## Search over biaxial strain in the (001) plane for a given minimum direct gap in NaF (rock salt)

The aim is to find the biaxial strain in the (001) plane at which the minimum direct gap of NaF (rock salt) comes to 10.46 eV, within 0.01 eV, using G0W0@PBE calculations in VASP 6.6.1. Relaxation of the structures had been done with PBEsol in advance. The accessible settings are limited to -0.5, 0, +0.5 and +1 %, and no intermediate values can be run.

Starting at 0 %, the result is 10.56 eV.

The result lies above the target, but one run cannot tell which way to move. At −0.5 %, the second run gives 10.62 eV.

Drawing a straight line through the last two results points to about +0.83 %. At +1 %, the nearest setting available, the result is 10.46 eV.

This is within the tolerance of the target, and the search ends.